**How to find the biaxial strain in its plane that gives AlCl3 (single layer) a wanted maximum zone-centre phonon frequency without LO shift**

Using r2SCAN in GPAW 26.7.0, we calculate the maximum zone-centre phonon frequency without LO shift of AlCl3 (single layer) at several settings of the biaxial strain in its plane, looking for the one that gives 480 cm⁻¹ within 1 cm⁻¹. Runs are available at -2, -1, 0, +1 and +2 % and at no other settings.

Our starting point is +1 %, which gives 487 cm⁻¹.
That is too high. With one run we cannot yet tell which way to go, so we try -1 % next and get 500 cm⁻¹.
A straight line through the last two runs reaches the target at about +2.1 %. The nearest available setting is +2 %, which gives 480 cm⁻¹.
That is within the tolerance, and no further runs are needed.

The table below lists every run described above, in the order in which it was made.

| strain (%) | max. phonon at Γ, no LO shift (cm⁻¹) |
|---|---|
| 1 | 487 |
| -1 | 500 |
| 2 | 480 |